The question is at what biaxial strain in the (0001) plane the density of Fe4Si3Ge (R3) reaches 6.84 g/cm³, to within 0.01 g/cm³. It is answered by calculations with PET-OMat-S in UPET. Only 0, +1, +2 and +3 % are on offer as run settings.

First run at 0 %: 6.94 g/cm³.

+1 % was chosen next because stretching a crystal usually lowers its density and the last value was too high. It comes out at 6.84 g/cm³.

Inside the tolerance, so no further runs are needed. Two runs in all.